For SiGe5 (Imm2), I searched for the biaxial strain in the (001) plane that gives a maximum zone-centre phonon frequency without LO shift of 377 cm⁻¹ within 1 cm⁻¹, using PET-OMAD-S in UPET. Only -0.75, 0, +0.75 and +1.5 % can be run, and nothing in between.

I began at +0.75 % and got 374 cm⁻¹. That is too low, and one run does not show which direction helps, so I ran −0.75 % as well: 384 cm⁻¹.

Fitting a line through the last two results puts the target near +0.30 %. I ran the nearest setting, 0 %: 379 cm⁻¹. No setting hits the target. 0 % and +0.75 % are neighbours and bracket 377 cm⁻¹, but neither result is within the tolerance. The closest is 0 %, at 379 cm⁻¹. Linear interpolation between the two puts the target at about +0.30 %.